Among 13 crystals that contain lithium, a crystal with a density of 1.7 g/cm³, within 0.3 g/cm³, is sought. Candidates are calculated one after the other with MACE-MPA-0 in MACE 0.3.16.

For all candidates, the mean atomic mass is known in advance. The values are given in the following table.

```json
[
  {"candidate": "LiAg2Ge", "structure": "Heusler", "mean atomic mass (u)": 73.8},
  {"candidate": "LiIn2Pt", "structure": "Heusler", "mean atomic mass (u)": 107.9},
  {"candidate": "Li2CdPd", "structure": "Heusler", "mean atomic mass (u)": 58.2},
  {"candidate": "Li2SnN2", "structure": "P-3m1", "mean atomic mass (u)": 32.1},
  {"candidate": "Li6NCl3", "structure": "P-3m1", "mean atomic mass (u)": 16.2},
  {"candidate": "LiAg3O2", "structure": "Pn-3m", "mean atomic mass (u)": 60.4},
  {"candidate": "LiGa2Pt", "structure": "Heusler", "mean atomic mass (u)": 85.4},
  {"candidate": "LiSbTe2", "structure": "R-3m", "mean atomic mass (u)": 96.0},
  {"candidate": "Li2TaNbO6", "structure": "C2/c", "mean atomic mass (u)": 38.4},
  {"candidate": "LiAgO2", "structure": "R-3m", "mean atomic mass (u)": 36.7},
  {"candidate": "LiNdSO", "structure": "P4/nmm", "mean atomic mass (u)": 49.8},
  {"candidate": "BaLi2O2", "structure": "I4_1/amd", "mean atomic mass (u)": 36.6},
  {"candidate": "K5Li3O4", "structure": "P-43m", "mean atomic mass (u)": 23.4}
]
```

In choosing candidates, use is made of earlier results for crystals that contain lithium, in which a higher density was mostly found where the mean atomic mass was higher.

A first calculation was made for Li2CdPd, giving 6.3 g/cm³. Since the result was too high, Li6NCl3 was chosen next for its lower mean atomic mass of 16.2 u. A value of 1.9 g/cm³ was obtained. Since this crystal meets the target, it is taken as the result of the search, which required two runs.